We want to find the strain along [1-100] under uniaxial stress at which NbSiC2 (P3m1) has a transverse strain of −0.232 %, give or take 0.060 %. To do so, we run calculations with CHGNet 0.3.0 in the chgnet package. It helps to keep in mind that the calculations cover just -1.5, -0.75, +0.75 and +1.5 %, and nothing beyond these settings.

The first run, at +1.5 %, gives −0.562 %.

It is known that a crystal that is stretched in one direction usually shrinks across it. Because the result obtained so far is too low, the next run uses +0.75 %, and it yields −0.260 %.

The value now falls within the accepted range around the target, so the search is complete after two runs.